The biaxial strain in the (001) plane at which the mean nearest-neighbour distance of TaNb3AsP3 (Cm) equals 2.509 Å within 0.002 Å is sought. Calculations are carried out with PBEsol in VASP 6.6.1. Runs are possible at the following settings only: -4.5, -3, -1.5 and 0 %.

At 0 %, a value of 2.527 Å is obtained in the first run.

Because stretching a crystal usually moves its atoms apart and the current value is too high, -1.5 % is chosen for the next run. It yields 2.509 Å.

The target is thereby met within the tolerance, so no further runs are made.